### Si6SnC7 (R3m): adjusting pressure to reach a target volume per atom

We look for the pressure that brings the volume per atom of Si6SnC7 (R3m) to 11.321 Å³, within 0.020 Å³, calculating each setting with GFN1-xTB in tblite. We can only run the calculations at 0, 2, 4 and 8 GPa.

First setting: 0 GPa. Result: 11.550 Å³. The value so far is too high. Since pressure lowers the volume per atom, we move to 2 GPa, which gives 11.438 Å³. From the last two runs, a linear estimate points to 4.1 GPa. Rounding to the nearest available setting, we run at 4 GPa and obtain 11.331 Å³. This meets the target of 11.321 Å³ within the tolerance. The search is complete.